The question is which of 11 crystals of space group Fm-3m that contain oxygen reaches a band gap of 2.76 eV, within 0.10 eV. Candidates are calculated one after another using PBEsol in Quantum ESPRESSO. Each candidate and its formation energy, computed earlier:

```
candidate	formation energy (eV/atom)
BaCaHf2O6	-3.392
La2ScRuO6	-2.801
La2ScInO6	-2.874
Sr2ZrPbO6	-2.536
RuPb2BiO6	-0.967
BaCaTi2O6	-3.197
NbVAg2O6	-1.687
BaCaZr2O6	-3.294
Mg2HfTiO6	-2.635
Ba2ScNbO6	-3.237
Ba2ZrNbO6	-3.149
```

The choice follows earlier results for crystals of space group Fm-3m that contain oxygen: those with a higher formation energy mostly have a smaller band gap.

First candidate: BaCaHf2O6, with a band gap of 3.68 eV.

Since the value is too high, La2ScInO6 is tried next for its higher formation energy of -2.874 eV/atom. It gives 2.46 eV.

Linear estimate from the last two results: a formation energy of about -3.001 eV/atom. Next is Ba2ZrNbO6 (-3.149 eV/atom), the closest left, with 0.00 eV.

Against the rule of thumb, Ba2ZrNbO6 moved the result away from the target. So the formation energy is not the only factor. Searching on. To raise the result, the next crystal has a lower formation energy: Ba2ScNbO6, at -3.237 eV/atom. Its calculation gives 2.74 eV.

That matches the target of 2.76 eV within the tolerance. Search done after four runs.